We want the pressure at which Al2SbP (R3m) has a lattice parameter a of 4.07 Å, give or take 0.01 Å. The runs below use PBEsol in VASP 6.6.1. For this one, runs can be done at 0, 2, 4 and 8 GPa and nowhere in between.

The first run, at 0 GPa, gives 4.11 Å. At this point the result is too high. The physics helps here: pressure usually shortens the lattice parameters. So 2 GPa is the sensible next step, and it returns 4.07 Å. The result is within the tolerance around the target, which ends the search after two runs.